Selecting one of the sheets that contain tellurium by its ionisation energy

The task is to find, among 11 sheets that contain tellurium, one with an ionisation energy of 5.18 eV ± 0.03 eV. Candidates are calculated one by one with PBE+D3(BJ) in GPAW. Earlier calculations provide the band gap of every candidate. The table shows them.

| candidate | form | band gap (eV) |
|---|---|---|
| NaSbTeSe | 2 layers | 0.192 |
| Bi5SbTe8Se | single layer | 0.816 |
| CuTe2Cl | 3 layers | 0.565 |
| MoTe2 | turned 180°, Te over a hollow | 1.013 |
| Bi4TeSe5 | 2 layers | 0.503 |
| TeO2 | single layer | 2.557 |
| Ga4TeSe2S | 2 layers | 1.367 |
| InTe | turned 180°, Te over Te | 1.269 |
| Sb6Te8S | single layer | 0.640 |
| Bi4AsTe4Cl | single layer | 0.279 |
| Bi2Te2S | parallel, Te over S | 0.555 |

The candidates are sheets that contain tellurium. In earlier results for such crystals, a larger band gap mostly went with a higher ionisation energy. This rule guides the search.

MoTe2 goes first and gives 4.81 eV.

The result is below the target, so a crystal with a larger band gap comes next. This is Ga4TeSe2S, with 1.367 eV. Its result is 5.24 eV.

A linear estimate from the last two results gives a band gap of about 1.318 eV. The nearest remaining candidate is InTe, with 1.269 eV. Its result is 5.19 eV.

This crystal is the one sought. No further candidates need checking.